For Cd8TeSe3S4 (Pm), the aim is a mean nearest-neighbour distance of 2.6191 Å within 0.0007 Å. The strain along [001] under uniaxial stress is varied, and each setting is calculated with PBE in the unnamed plane-wave code. We were able to run the calculations at -1, 0, +1 and +2 %, and at no other settings.

A first calculation at 0 % gives a value of 2.6103 Å. With the value too low, the choice of the next setting follows from the fact that stretching a crystal usually moves its atoms apart. Accordingly, +2 % is tried next, and it yields 2.6189 Å. The search is therefore complete after two runs.